Search over 12 films with (10-11) faces for an ionisation energy of 4.507 eV, to within 0.100 eV. Calculations: PBEsol in VASP 6.6.1, one crystal at a time. Band gap for each candidate, from earlier calculations:

```
candidate,crystal structure,film,band gap (eV)
Sn(10-11),P6_3/mmc,"8.8 Å, H-capped",0.628
La2O3(10-11),P-3m1,11.8 Å,1.076
SrCd2Sb2(10-11),–,"7 Å, Sr at the surface",0.645
SiGe3(10-11),R-3m,"10.3 Å, H-capped",0.838
Si6SO11(10-11),–,"14 Å, S at the surface",1.253
BaCd2Sb2(10-11),P-3m1,11.0 Å,0.453
Ge2Sn(10-11),P-3m1,"6.9 Å, H-capped",0.313
SrSb2O6(10-11),P-31m,14.0 Å,2.184
GaSiO3(10-11),P-31m,10.1 Å,3.193
La2SO2(10-11),P-3m1,9.3 Å,2.857
NaNbO3(10-11),R-3,4.4 Å,3.882
Ga2O3(10-11),R-3c,8.3 Å,1.968
```

Past results for films with (10-11) faces: where the band gap is larger, the ionisation energy is mostly higher too. Choosing candidates on that basis.

1. For Si6SO11(10-11), taken first, the calculated ionisation energy is 6.478 eV.
2. Result above target. Next candidate Ge2Sn(10-11), whose band gap of 0.313 eV is smaller. It gives 4.547 eV.

This is the crystal sought (target 4.507 eV). Search stopped after two runs.